# Locating the biaxial strain in the (001) plane at which ScInGeSe4 (I-4m2) attains a given density

The aim was to find the biaxial strain in the (001) plane for which ScInGeSe4 (I-4m2) has a density of 5.55 g/cm³, to a tolerance of 0.01 g/cm³. Calculations were carried out with PBEsol in GPAW. Runs are available at 0, +1, +2 and +3 % and at no other settings.

At +3 %, the initial run gave a value of 5.31 g/cm³. The current result was too low, and given that stretching a crystal usually lowers its density, the appropriate next setting was +2 %. This run returned 5.39 g/cm³. The last two results, joined by a straight line, point to about 0.0 %. A calculation at the nearest available setting, 0 %, gave 5.55 g/cm³. The result is within the tolerance, and no further runs were needed. In total the search took three runs.

The runs set out above are listed again below, in the order in which they were completed.

```
strain (%)  density (g/cm³)
3                      5.31
2                      5.39
0                      5.55
```